The question is which of 9 elemental crystals has a maximum zone-centre phonon frequency without LO shift of 139.9 cm⁻¹, to within 10.0 cm⁻¹. The maximum zone-centre phonon frequency without LO shift is calculated for one candidate at a time with the chgnet package at the CHGNet 0.3.0 level. For each candidate the volume per atom has been computed before, and the results are set out here.

```
candidate  structure  volume per atom (Å³)
Zr               hcp                23.453
Si           diamond                20.359
C            diamond                 5.700
Sn           diamond                36.861
Ir             Fd-3m                15.662
Si          P6_3/mmc                20.336
Al          P6_3/mmc                16.586
Ge              C2/m                24.846
La               hcp                37.725
```

The choice is guided by earlier results for elemental crystals, in which the maximum zone-centre phonon frequency without LO shift is mostly lower where the volume per atom is larger. For Ir, the first crystal calculated, the maximum zone-centre phonon frequency without LO shift is 288.1 cm⁻¹. As the result exceeds the target, the next candidate should have a larger volume per atom. Si (P6_3/mmc), with 20.336 Å³, yields 410.3 cm⁻¹. That Si (P6_3/mmc) moves the result away from the target indicates that the volume per atom is only a partial guide. The search is continued. The next candidate, Ge, has a larger volume per atom, namely 24.846 Å³, since the last result was too high. Its value is 200.7 cm⁻¹. This is too high, so a crystal with a larger volume per atom is taken next: Sn, whose volume per atom is 36.861 Å³. It gives 137.2 cm⁻¹. The result agrees with the target of 139.9 cm⁻¹ to within the tolerance, so this crystal is the one required.